Question: at which biaxial strain in the (001) plane does the in-plane stress of ZrHfO4 (P-4m2) reach -5.56 GPa, within 1.00 GPa? Calculations with PBEsol in VASP 6.6.1 are used to answer it. For this search, runs are limited to -2, -1, +1 and +2 %.

Starting point: +1 %, with a result of 5.74 GPa.

The current value is too high. Since more stretching needs more tensile stress, the next run moves to -1 %, which gives -6.13 GPa.

The value is within the tolerance. The search ends.

Interpolated between the calculated points, exactly -5.56 GPa lies at about -0.90 %.